### Which share of Ga replaced by Al gives the wanted lattice parameter a for GaAs (zinc blende)

The lattice parameter a of GaAs (zinc blende) should come to 5.734 Å, within 0.001 Å. The question is which share of Ga replaced by Al achieves this. Runs with MACE-MPA-0 in MACE are used to find out. Only 0, 25, 50, 75 and 100 % can be used. Other settings are not available for runs.

The first run is at 100 %. It gives 5.718 Å. Run one sat at the edge of the available settings. It came out too low. The remaining candidates all lie on one side. Next is 50 %. Its value is 5.733 Å. This lies within the tolerance. The search took two runs.